The question was at which strain along [001] under uniaxial stress the band gap of SrTi2PbO6 (I-42m) reached 1.95 eV, within 0.01 eV. It was answered with PBE calculations in the unnamed code. Runs were available for 0, +1, +2 and +3 %, and only for these.

The run at +1 % came first and yielded 1.89 eV. Too low so far. The direction could not be told from one run, so a run at +2 % was added, which gave 1.82 eV. A straight line through the last two runs reached the target at about +0.1 %. The nearest available setting was 0 %, which gave 1.95 eV. This was within the tolerance, and the search ended after three runs.